Question: what biaxial strain in the (001) plane gives PbTiO3 (P4mm) a density of 7.72 g/cm³, within 0.01 g/cm³? The runs below use PBEsol as implemented in VASP 6.6.1. I can run calculations only at the following settings: -3, -2, -1 and 0 %.

Run one, at 0 %: 8.00 g/cm³.
My first run used the setting at one end of the range, and its result came out too high. That leaves only settings on one side, so I ran −2 % next, which gives 7.76 g/cm³.
The last step went the right way but not far enough, so I go on to −3 %. It gives 7.69 g/cm³.
I stop here without a hit. The target, 7.72 g/cm³, falls between the results for the adjacent settings −3 % and −2 %, and neither result is close enough. I record −3 % as the closest, with 7.69 g/cm³, and a linear estimate of about −2.6 % for the point where 7.72 g/cm³ would be reached.